Which of 14 crystals that contain gallium reaches a minimum direct gap of 4.868 eV, within 0.200 eV? To answer this, the minimum direct gap is computed with HSE06@PBE in GPAW for one candidate at a time. Before these calculations, the crystal structures had been relaxed with a different method, PBEsol. For all candidates the mean atomic mass is known in advance, as the following table shows.

| candidate | structure | mean atomic mass (u) |
|---|---|---|
| AlGaO3 | R3c | 29 |
| CaGaSnH | P3m1 | 57 |
| NaGaS2 | I4/mcm | 39 |
| GaAgSeS | Cc | 72 |
| Ga4SbAs2P3 | Cm | 64 |
| Al2Ga2GeO8 | C2/m | 30 |
| CaLiGaP2 | I-4m2 | 36 |
| Al3Ga3In2N8 | Pm | 39 |
| NbGaO4 | I-4m2 | 38 |
| ZnGa2Se2S2 | C2 | 61 |
| AlGaBP3 | Imm2 | 33 |
| Ga5Sb4P | I-4 | 87 |
| AlGa3P4 | Amm2 | 45 |
| AlGa4Sb5 | I-4 | 91 |

For crystals that contain gallium, a higher mean atomic mass has mostly been found together with a smaller minimum direct gap in earlier results. The search uses this to decide which candidate to calculate next.

Beginning with Al3Ga3In2N8, the workflow obtains a minimum direct gap of 2.268 eV. This is too low, so the next candidate should have a lower mean atomic mass. The choice is AlGaO3, whose mean atomic mass is 29 u, and it gives 5.763 eV. Following a straight line through the previous two results, the target should lie at a mean atomic mass near 32 u. Of the crystals not yet calculated, AlGaBP3 (33 u) is closest, giving 1.571 eV. A straight line through the last two results puts the target at a mean atomic mass of about 30 u. Of the remaining candidates, Al2Ga2GeO8 comes closest with 30 u, and it gives 4.920 eV. This crystal satisfies the target within the tolerance, which ends the search after four runs.